Using PBEsol in GPAW, I searched for the thickness of a film with (110) faces at which WSiGe (I4mm) has a work function of 4.420 eV, within 0.006 eV. I can only run the calculation at the following settings: 4.6, 9.2, 13.8 and 18.4 Å.

My first run was at 13.8 Å, and the result is 4.434 eV.

Too high, but from one run alone I could not tell which way to move. A second run at 18.4 Å gives 4.419 eV. This is within the tolerance, so I ended the search here.